# Screening crystals of space group Cm for a given value of effective electron mass

One candidate at a time, PBEsol calculations in GPAW 26.7.0 give the effective electron mass of 15 crystals of space group Cm, with the aim of reaching 0.306 mₑ within 0.020 mₑ. Values of the minimum direct gap for all candidates come from earlier calculations and are shown here.

```
candidate	minimum direct gap (eV)
AlInO3	2.15
AlIn4As2P3	0.57
Cd4Te2SeS	0.40
Mg2Cd3Te3Se2	1.08
MgZnCd2O4	0.37
MgSiO3	1.68
Na2MgSnSe3S	1.14
MgTiO3	2.64
HfGeSn2P4	0.66
Cd4TeSeS2	0.40
Mg5HgTe2Se3S	1.37
Zn3CdHgTe5	0.59
Ga2AsP	0.95
Zn5CdSe3S3	1.36
MgZnSi2O6	3.47
```

Earlier results for crystals of space group Cm show that those with a larger minimum direct gap mostly have a larger effective electron mass. This guides the choice of the next candidate.

The search starts with Zn5CdSe3S3, which gives an effective electron mass of 0.123 mₑ. With the value too low, a candidate with a larger minimum direct gap follows. MgSiO3, whose minimum direct gap is 1.68 eV, gives 0.388 mₑ. The last two results, joined by a straight line, point to a minimum direct gap of about 1.58 eV. Running Mg5HgTe2Se3S (1.37 eV), the nearest remaining, gives 0.158 mₑ. For reference, the minimum direct gap sought lies in the interval from 1.37 eV to 1.68 eV, as follows from the results so far and the rule used to choose candidates. The untried candidates all lie outside this interval. The search therefore closes without a match, and the closest computed value is 0.388 mₑ, for MgSiO3.